We want to find the biaxial strain in the (010) plane at which Fe3Co4Pd4Pt (Pmm2) has a volume per atom of 12.804 Å³, to within 0.010 Å³, using EAM in LAMMPS. The calculations can only be carried out at -2.25, -1.5, -0.75 and 0 %, so the answer has to come from among these settings.

Starting from 0 %, the result is 12.863 Å³.
Our current value is too high. Physics points the way here: stretching a crystal usually gives it more volume. Following that, we moved to −0.75 % and obtained 12.797 Å³.
That is close enough to the target of 12.804 Å³, and no further runs are needed.